### Search over biaxial strain in the (0001) plane for the volume per atom of Zr2Hf3N5 (R-3m)

At which biaxial strain in the (0001) plane does Zr2Hf3N5 (R-3m) have a volume per atom of 12.11 Å³? Tolerance 0.03 Å³. Runs use PET-MAD-S 1.6 in UPET 0.3.1. We can compute at -2, -1, 0, +1 and +2 % and at no other settings.

First calculation at -2 % gives 11.59 Å³.

The result is too low. From physics, stretching a crystal usually gives it more volume. So the search goes to -1 %. It gives 11.72 Å³.

From a straight line through the last two results: about +2.0 %. Nearest setting, +2 %, gives 12.11 Å³.

Close enough to 12.11 Å³. Search done after three runs.

Table of runs, in order:

```
strain (%)  volume per atom (Å³)
-2                         11.59
-1                         11.72
2                          12.11
```